## Finding the biaxial strain in the (001) plane that gives W3MoTeSe7 (Pm) a target strain normal to the plane

This brief looks for the biaxial strain in the (001) plane at which W3MoTeSe7 (Pm) has a strain normal to the plane of 2.9 %, to within 0.3 %. The calculations use PBE+D3(BJ) and are run with the unnamed code. For reference, the available settings are -3, -1.5, +1.5 and +3 %, and no others.

A first run is made at -1.5 %. The result is 1.4 %.

The current value is too low. From physics, a crystal that is stretched in a plane usually gets thinner across it, so the search steps to -3 %. This gives 2.9 %. The result meets the target within the tolerance, which ends the search after two runs.